A volume per atom of 13.29 Å³, within 0.08 Å³, is sought among 9 crystals of space group P4mm that contain oxygen. For this purpose, the candidates are calculated individually with VASP at the HSE06 level. Known values of the mean atomic mass are collected for every candidate in the table below.

| candidate | mean atomic mass (u) |
|---|---|
| AgNbO3 | 50 |
| SrTaNO2 | 63 |
| BaTaNO2 | 73 |
| Ba2TiSnO6 | 54 |
| BaNbNO2 | 55 |
| NaNbO3 | 33 |
| TiSnO3 | 43 |
| Sr2Cu2SeOF2 | 54 |
| BaTiO3 | 47 |

Earlier results for crystals of space group P4mm that contain oxygen show that those with a higher mean atomic mass mostly have a larger volume per atom. This was used to guide the choice of candidates.

For Sr2Cu2SeOF2, the first candidate, the volume per atom is calculated to be 16.16 Å³.

A crystal with a lower mean atomic mass is required because the result lies above the target. NaNbO3, with a mean atomic mass of 33 u, is calculated next and gives 12.34 Å³.

Since the value is too low, the search moves to a higher mean atomic mass. For TiSnO3, with 43 u, 13.39 Å³ is obtained.

A mean atomic mass between 33 u and 43 u is indicated by the search rule together with the results obtained so far. Since no untried candidate has a mean atomic mass within these bounds, no further calculations were carried out. The closest result, 13.39 Å³, was obtained for TiSnO3.